Our target is a density of 4.331 g/cm³, within 0.100 g/cm³, among 13 crystals that contain arsenic. Candidates are calculated one at a time with PET-MAD-S 1.6 in UPET 0.3.1.

The mean atomic mass is already known for every candidate and is listed below.

```
candidate  structure  mean atomic mass (u)
Ta3NbAs3P         C2                   111
Al6GaAs6P         Cm                    51
Al2GaBAs4       P3m1                    54
Ga5AsPN3          Cm                    50
In4As3P         Pmm2                    89
Ga3InAs4          Cm                    78
GaIn2AsP2       Imm2                    73
Al2AsN           R3m                    36
In4SbAs2N         Pm                    93
Ba2ZnAsN      P2_1/m                    86
In2B2AsP3       Pmm2                    52
Nb3AsP2           Cm                    69
NaFeAs        P4/nmm                    51
```

Among crystals that contain arsenic, a higher mean atomic mass has mostly gone together with a higher density in earlier results. This trend guides which candidate we try next.

Calculating Ba2ZnAsN first, we find a density of 5.480 g/cm³. To bring the result down, we pick a crystal with a lower mean atomic mass, namely GaIn2AsP2 (73 u), and obtain 4.890 g/cm³. A straight line through the last two results puts the target at a mean atomic mass of about 61 u. Of the candidates left, Al2GaBAs4 comes nearest, with 54 u, and it gives 4.378 g/cm³. This is close enough to 4.331 g/cm³ to satisfy the tolerance, and we take this crystal as the result.